The task is to find, among 10 crystals that contain palladium, the one with an elastic constant C11 of 67.4 GPa within 7.0 GPa. Calculations with PET-OMat-S in UPET treat the candidates one by one.

The following table gives the mean nearest-neighbour distance of each candidate from earlier calculations.

| candidate | structure | mean nearest-neighbour distance (Å) |
|---|---|---|
| Y2CdPdSn4 | P4/mmm | 3.162 |
| MnPdBiSb | P3m1 | 2.748 |
| Mg3Pd | Cu3Au type | 2.975 |
| Co2PdRuSi8 | R3m | 2.346 |
| Mn5Co4Pd | P4/mmm | 2.501 |
| CoNi4Pd5 | P-6m2 | 2.626 |
| ZrPd7As2 | I4/mmm | 2.618 |
| PdRuMo2 | P4/mmm | 2.588 |
| Fe3CoNiPd | P4mm | 2.488 |
| CaCdPd2 | Heusler | 2.937 |

For crystals that contain palladium, earlier results link a larger mean nearest-neighbour distance to a lower elastic constant C11 in most cases. The choice of the next candidate follows this trend.

A calculation for ZrPd7As2, the first candidate, gives an elastic constant C11 of 179.2 GPa.

Too high. A candidate with a larger mean nearest-neighbour distance follows, namely Mg3Pd at 2.975 Å, and yields 66.2 GPa.

This matches the target of 67.4 GPa, and the search ends after two runs.